Target for this search: a volume per atom of 18.46 Å³ for CaLiAlAg (F-43m), within 0.10 Å³, set by choosing the pressure. The runs are done with PET-OMAD-S in UPET. For now, the runs are limited to the settings 0, 2.5, 5, 7.5 and 10 GPa.

The first run, at 0 GPa, gives 19.33 Å³. Our value at this stage is too high, and pressure lowers the volume per atom. The next setting is therefore 5 GPa, with a result of 17.63 Å³. Using a straight line through the two latest results gives about 2.6 GPa, and the run at 2.5 GPa, the nearest setting, gives 18.39 Å³. That is close enough to 18.46 Å³, and the search stops after three runs.